Biaxial strain in the (110) plane required for a target minimum direct gap in Ba2SrCaTi4O12 (I4/mmm)

At which biaxial strain in the (110) plane does Ba2SrCaTi4O12 (I4/mmm) have a minimum direct gap of 1.829 eV, within 0.005 eV? This is determined with PBE calculations in CP2K. Before the calculations, each structure was relaxed with LDA. Permitted settings for the runs are -2, -1, 0, +1 and +2 %. Intermediate values are not available.

A first calculation at 0 % yields 1.891 eV. Above target, direction unknown. Next run at −2 %: 1.936 eV.

A straight line through the last two runs reaches the target near +2.8 %. The nearest available setting, +2 %, gives 1.828 eV. This is close enough to 1.829 eV. The search is complete.